Which biaxial strain in the (001) plane gives ScFeRh (Imma) the wanted density

This entry records a search over biaxial strain in the (001) plane for ScFeRh (Imma). The target is a density of 7.26 g/cm³, within 0.03 g/cm³, and each run is a PET-OMat-S calculation in UPET 0.3.1. The available runs cover -3, -1.5, 0, +1.5 and +3 % and nothing in between.

The run at +3 % comes out at 7.06 g/cm³.

At this point the value was too low, and it is known that stretching a crystal usually lowers its density. Following that, I tried 0 %, which gave 7.27 g/cm³. That is within the tolerance, so I ended the search here after two runs.